# Tuning the lattice parameter a of ZnO (zinc blende) by pressure

This search looks for the pressure that gives ZnO (zinc blende) a lattice parameter a of 4.501 Å, with a tolerance of 0.006 Å. All runs use PBEsol in Quantum ESPRESSO 7.5. Runs are available only at 0, 5, 10 and 15 GPa.

At 0 GPa, the first result is 4.551 Å. It is known that pressure usually shortens the lattice parameters. The value so far being too high, 5 GPa was chosen next and gave 4.503 Å. The value is close enough to the target, so no further run is needed. The search took two runs.